To find which of 12 crystals of space group Pm-3n came to a heat capacity at 300 K of 24.62 J/(K·mol of atoms), within 0.09 J/(K·mol of atoms), candidates were calculated singly in UPET with PET-OMAD-S.

The following table lists the volume per atom of every candidate, as obtained in earlier calculations.

```
candidate  volume per atom (Å³)
Mo3Si                      14.3
AlMo3                      14.9
V3Si                       12.5
V3Ge                       13.0
Nb3Os                      16.8
Zr3Hg                      21.0
GaMo3                      14.8
V3Sn                       14.7
Ta3Au                      17.3
Al3Pt                      15.1
Zr3Sn                      21.5
Cr3Si                      11.1
```

Earlier results for crystals of space group Pm-3n showed that those with a larger volume per atom mostly had a higher heat capacity at 300 K, and this guided the choice of candidates.

For the first candidate, Nb3Os, the result was 23.89 J/(K·mol of atoms). The result was too low, so a crystal with a larger volume per atom was taken next: Ta3Au, whose volume per atom is 17.3 Å³. It gave 24.65 J/(K·mol of atoms). This was the crystal sought, and the search ended after two runs.